Among 10 crystals that contain scandium, we are looking for one whose band gap is 1.4 eV, to within 0.1 eV. Each candidate is calculated in turn with BLYP in SIESTA 5.4.2. Before these calculations, all structures were relaxed with PBEsol. The table below lists the mean atomic mass of each candidate, which is already known.

| candidate | mean atomic mass (u) |
|---|---|
| LaScAlBiO6 (R3) | 51.58 |
| Sc2V2CoCu (P4/mmm) | 52.38 |
| ScNbPb2O6 (Amm2) | 64.83 |
| ScNbSi2 (Pmn2_1) | 48.51 |
| ScInO3 (R32) | 41.55 |
| Sc2V2NiCu (P4/mmm) | 52.34 |
| Sc2O3 (P-3m1) | 27.58 |
| ScTaO4 (P-4m2) | 48.32 |
| Sc2CdSe4 (spinel) | 74.03 |
| La2ScAlO6 (I4/m) | 44.58 |

When choosing among crystals that contain scandium, it helps that a higher mean atomic mass has mostly gone with a smaller band gap in earlier results for such crystals. We let this guide the search. We begin with ScNbSi2, which gives 0.0 eV. The value lies below the target, so we turn to La2ScAlO6, whose mean atomic mass of 44.58 u is lower. It comes out at 3.7 eV. A linear estimate from the last two results suggests a mean atomic mass of roughly 47.02 u. ScTaO4, with 48.32 u, is the nearest candidate left, and its result is 2.5 eV. After three runs, we have to stop here. The results and the search rule point to a mean atomic mass somewhere from 48.32 u to 48.51 u, and no candidate we have not yet tried lies in that window. The nearest we came was ScTaO4's value of 2.5 eV.